**Finding the pressure that gives La (hcp) the wanted lattice parameter a**

I want to find the pressure at which La (hcp) has a lattice parameter a of 3.483 Å, to within 0.010 Å. The runs use MACE-MPA-0 in MACE 0.3.16. For reference, the settings that can be run are 0, 2, 4 and 8 GPa. Values in between cannot be computed directly.

First run: at 0 GPa, the value is 3.765 Å. So far the result is too high. It is known that pressure usually shortens the lattice parameters. That points to 4 GPa as the next setting, and it gives 3.589 Å. Linearly, the last two runs point to about 6.4 GPa. The run at 8 GPa, as close as the settings allow, gives 3.482 Å. This meets the target of 3.483 Å within the tolerance, which ends the search.